At what biaxial strain in the (001) plane does the band gap of CsPbBr3 (cubic perovskite) reach 1.97 eV, within 0.01 eV? Calculations with HSE06@PBE in GPAW 26.7.0 were used to find out. Be aware that the structures were not relaxed with the same method. The relaxation was done earlier with LDA. Calculations are available only at the following settings: -0.75, 0, +0.75 and +1.5 %.

The search begins at 0 %, which gives 1.89 eV. This falls short of the target, but a single run cannot tell which way to go. A second run at -0.75 % gives 1.77 eV. A straight-line estimate through the last two runs lands at about +0.50 %. Since +0.75 % is the nearest available setting, that was run next, giving 1.93 eV. The change went the right way but too little. Pushing on to +1.5 % gives 1.97 eV. This is within the tolerance of the target, so the search stops here after four runs.